### Finding the strain along [11-20] under uniaxial stress that gives MoS2 (R3m) a target minimum direct gap

The question here is at which strain along [11-20] under uniaxial stress the minimum direct gap of MoS2 (R3m) reaches 1.60 eV, within 0.01 eV, and we answer it with LDA calculations in Quantum ESPRESSO 7.5. The geometries were taken from an earlier relaxation with PBE+D3(BJ). The settings open to us are 0, +1.2, +2.4 and +3.6 %, and no runs are possible in between.

Starting from +1.2 %, the result is 1.71 eV. Since the value is too high and one point alone gives no direction, we try 0 % next, which yields 1.78 eV. A linear estimate based on the last two runs suggests about +3.1 %, so the next run is at +3.6 %, which comes out at 1.60 eV. The result is within the tolerance, which completes the search after three runs.